**Which of the crystals of space group Cm that contain phosphorus has the wanted band gap**

The task is to find which of 11 crystals of space group Cm that contain phosphorus has a band gap of 0.988 eV, within 0.050 eV. We calculate the band gap for one candidate at a time with PBEsol in GPAW 26.7.0. We did not relax the structures with the same method. They had already been relaxed with PBE.

Before starting, here is the mean atomic mass of every candidate, taken as known.

```json
[
  {"candidate": "Ga4AsP3", "mean atomic mass (u)": 55.8},
  {"candidate": "Al4GaIn3As2P6", "mean atomic mass (u)": 53.6},
  {"candidate": "Ga3In3Sb4AsP", "mean atomic mass (u)": 95.5},
  {"candidate": "Ga8As7P", "mean atomic mass (u)": 69.6},
  {"candidate": "AlGa4SbP4", "mean atomic mass (u)": 55.2},
  {"candidate": "Ta2Nb2AsP3", "mean atomic mass (u)": 89.4},
  {"candidate": "Al2Ga3InP6", "mean atomic mass (u)": 47.0},
  {"candidate": "Nb4AsP3", "mean atomic mass (u)": 67.4},
  {"candidate": "Al2Ga2As3P", "mean atomic mass (u)": 56.1},
  {"candidate": "Ga3InBi2SbP", "mean atomic mass (u)": 111.8},
  {"candidate": "Al2GaInAsP3", "mean atomic mass (u)": 50.8}
]
```

For crystals of space group Cm that contain phosphorus, earlier results suggest that the mean atomic mass and the band gap move in opposite directions: a higher mean atomic mass mostly means a smaller band gap. The choice of candidate follows this rule.

The first candidate is Nb4AsP3, and its band gap comes out as 0.000 eV.

We are below the target. The next crystal, Al2Ga3InP6, has a lower mean atomic mass (47.0 u) and gives 1.224 eV.

Fitting a straight line to the last two results gives a mean atomic mass of about 50.9 u. The best match left is Al2GaInAsP3 (50.8 u), which comes out at 1.065 eV.

Too high. We pick Al4GaIn3As2P6, whose mean atomic mass is higher at 53.6 u, and obtain 1.010 eV.

This crystal meets the target of 0.988 eV within the tolerance, so we stop after four runs.